## Finding the biaxial strain in the (010) plane that gives Ga3In2AsP4 (Imm2) the strain normal to the plane we want

Our goal here is a strain normal to the plane of 1.3 % for Ga3In2AsP4 (Imm2), within 0.1 %. We vary the biaxial strain in the (010) plane and calculate each setting with GFN1-xTB in tblite. Here the calculations cover -1.6, -0.8, +0.8 and +1.6 % and no other settings.

Running first at +0.8 %, we get −0.6 %.

Right now we are too low. Here the physics helps: a crystal that is stretched in a plane usually gets thinner across it. That points us to −0.8 %, which gives 0.6 %.

A straight line through our last two results says about −1.73 %. We pick −1.6 %, the setting nearest to it, and get 1.3 %.

We hit the target at −1.6 %, with 1.3 %, after three runs.